Goal: a density of states near the Fermi level of 0.472 states/eV per atom (tolerance 0.010 states/eV per atom) among 10 crystals of space group P-3m1 that contain nitrogen. Method: PBEsol in Quantum ESPRESSO, one candidate per run.

The mean nearest-neighbour distance of each candidate is known from earlier calculations and is listed below.

| candidate | mean nearest-neighbour distance (Å) |
|---|---|
| Ti2WN3 | 2.11 |
| Zr2TiN3 | 2.21 |
| RuMoN2 | 2.14 |
| Zr4Sn2CN | 2.47 |
| Ti2CN | 2.13 |
| NbV2N3 | 2.07 |
| Zr4Al2CN | 2.44 |
| TiNb2CN2 | 2.15 |
| Nb3CN2 | 2.19 |
| ZrWMo2N4 | 2.17 |

Among crystals of space group P-3m1 that contain nitrogen, earlier results indicate that a larger mean nearest-neighbour distance usually comes with a lower density of states near the Fermi level. This tells me which candidate to try.

Starting candidate: ZrWMo2N4, result 0.374 states/eV per atom. To bring the value up, I picked Ti2WN3, with a smaller mean nearest-neighbour distance (2.11 Å), and got 0.466 states/eV per atom. This is the crystal the search was meant to find, and no further candidates need checking.